We search 8 crystals of space group R32 for a density of 12.569 g/cm³ within 0.300 g/cm³, computing one candidate at a time with PET-OMAD-S in UPET.

For each candidate you already know the mean atomic mass, as listed here.

| candidate | mean atomic mass (u) |
|---|---|
| SnPbBi2O6 | 84 |
| Ag3SBr | 87 |
| RbBe2BO3F2 | 22 |
| CsBe2BO3F2 | 28 |
| LaSc2BO6 | 34 |
| HgPbO3 | 91 |
| KBe2BO3F2 | 17 |
| Ru11Mo | 101 |

Past results for crystals of space group R32 guide the search. In these crystals a higher mean atomic mass mostly means a higher density.

The first candidate is LaSc2BO6, and its density comes out as 4.645 g/cm³. Since the value falls short of the target, Ru11Mo comes next, with a higher mean atomic mass of 101 u. It gives 12.413 g/cm³. That matches the target of 12.569 g/cm³, and the search ends after two runs.